Sheets that contain selenium: identification of a crystal with a target electron affinity

The task is to find which of 8 sheets that contain selenium has an electron affinity of 5.5 eV, within 0.1 eV. The electron affinity is calculated for one candidate at a time with LDA in GPAW. The crystal structures had been relaxed with PBE+D3(BJ) before these calculations. Values of band gap for each candidate, from earlier calculations, are listed below.

| candidate | form | band gap (eV) |
|---|---|---|
| HfSn2Se6 | single layer | 0.180 |
| ZrHfSe4 | 2 layers | 0.220 |
| BiSbTeSe2 | parallel, Se over Te | 0.470 |
| TiPtSnSe6 | 2 layers | 0.401 |
| Zr2HfSe6 | 2 layers | 0.222 |
| BiSb5Te6Se3 | 2 layers | 0.410 |
| Pt3Se4S2 | 2 layers | 0.306 |
| Bi4Te4SeS | 2 layers | 0.531 |

Among sheets that contain selenium, a larger band gap has mostly been found together with a smaller electron affinity in earlier results. This trend is used to select candidates.

1. TiPtSnSe6 is calculated first and gives 5.2 eV.
2. The result falls short of the target. The next candidate has a smaller band gap: Pt3Se4S2 (0.306 eV), which gives 4.9 eV.
3. The result for Pt3Se4S2 does not follow the trend in band gap. The search is continued with this in mind. Since the value is below the target, HfSn2Se6 is chosen next for its smaller band gap of 0.180 eV. It yields 5.8 eV.
4. From a straight line through the two most recent results, the target lies at a band gap of about 0.222 eV. The next run is therefore Zr2HfSe6 (band gap 0.222 eV), giving 5.5 eV.

This meets the target of 5.5 eV, so the search ends with this crystal after four runs.